Dependence of the lattice parameter a of CS2 (rutile) on pressure

Calculations with rVV10 in Quantum ESPRESSO are used to identify the pressure that brings the lattice parameter a of CS2 (rutile) to 4.91 Å, within 0.01 Å. Only the settings 0, 0.5, 1, 1.5 and 2 GPa are accessible to calculation.

The search begins at 1 GPa, where the result is 4.97 Å. It is known that pressure usually shortens the lattice parameters. As the value at this stage is too high, the search proceeds to 2 GPa, which gives 4.86 Å.

The last two runs, joined by a straight line, indicate the target at roughly 1.55 GPa. The closest setting that can be used is 1.5 GPa, where the result is 4.91 Å. The result is therefore close enough to the target of 4.91 Å, and the search ends after three runs.